# Selecting from crystals that contain germanium by minimum direct gap

We look among 13 crystals that contain germanium for one with a minimum direct gap of 1.26 eV, within 0.10 eV. The minimum direct gap is calculated for one candidate at a time, with LDA in GPAW. Known values of formation energy from earlier calculations:

```
candidate,structure,formation energy (eV/atom)
Hg2GeSe4,I-4,-0.25
Lu2Ge2O5,P-3m1,-2.39
Ga2Ge2O5,P-3m1,-1.46
GeSn5N8,Pm,-0.01
ZrGeO3,Amm2,-2.66
SiGeSn2N4,Pmc2_1,-0.45
Si2Ge,P3m1,0.02
ZrTiGe2O6,P4/mmm,-2.31
GeS2,CdI2 type,-0.37
Al4GeSb2Se,I-42m,-0.22
GeO2,I4_1/amd,-1.95
SiGe,P-3m1,0.03
Si5GeN8,I-4,-1.15
```

The choice follows a trend from earlier results for crystals that contain germanium: where the formation energy is higher, the minimum direct gap is mostly smaller. First, ZrTiGe2O6: the minimum direct gap is 1.43 eV. Since the value is too high, we try GeO2. Its formation energy of −1.95 eV/atom is higher. The result is 3.09 eV. GeO2 breaks the rule of thumb. Its result lies further from the target. Other factors besides formation energy matter. The search continues. Since the value is too high, we try GeS2. Its formation energy of −0.37 eV/atom is higher. The result is 1.12 eV. By a straight line through the last two points, the target lies near a formation energy of −0.48 eV/atom. We take SiGeSn2N4, with −0.45 eV/atom, and obtain 1.24 eV. This is the crystal sought. In total, four runs were made.